The study searches 11 point defects in crystals that contain carbon for one with a change in volume per atom of 3.59 %, within 0.30 %. We compute the change in volume per atom for one candidate after another, using MS2 in GPAW 26.7.0.

From earlier calculations, the distance to the site's neighbours of each candidate is known:

```
candidate	crystal structure	defect	mean distance to neighbours (Å)
Ti3Ta2Nb3C4	P3m1	25% Cl	2.7737
Si2GeC	P3m1	25% Ga	2.3986
NaC	I4_1/acd	12.5% Sr	2.7200
TiSi5C6	P3m1	20% P	1.8624
Si2GeC3	P3m1	Ga-doped, cell of 24 atoms	2.0587
SiC	P6_3mc	25% N	1.8703
Ti2W2SiC3	P-3m1	25% Nb	2.2197
SnC	P6_3mc	25% B	2.2604
LuNi2B2C	I4/mmm	25% N	1.3369
B4C	R-3m	8.33% Si	1.9626
HfTa2NbC4	Cmmm	25% Zr	2.2985
```

Earlier results for point defects in crystals that contain carbon show that those with a larger distance to the site's neighbours mostly have a larger change in volume per atom. This guides the choice of candidates.

The first candidate is HfTa2NbC4 with 25% Zr, and its change in volume per atom comes out as 1.95 %. Since the value lies below the target, we choose a larger distance to the site's neighbours and calculate NaC with 12.5% Sr (2.7200 Å), which gives 3.79 %. It is the crystal the search is after, so no further candidate is checked.